At which thickness of a film with (001) faces does the mean nearest-neighbour distance of CoPd (C2/m) reach 2.522 Å, within 0.002 Å? MACE-MPA-0 calculations in MACE are used to find out. Calculations are available only at 4.4, 8.7, 13.1 and 17.5 Å.

Starting from 8.7 Å gives 2.510 Å. The value is below the target. To see the direction of change, the next run is at 4.4 Å, which gives 2.479 Å. That step moved away from the target. On the other side, 13.1 Å gives 2.523 Å. The tolerance is met, and the search concludes.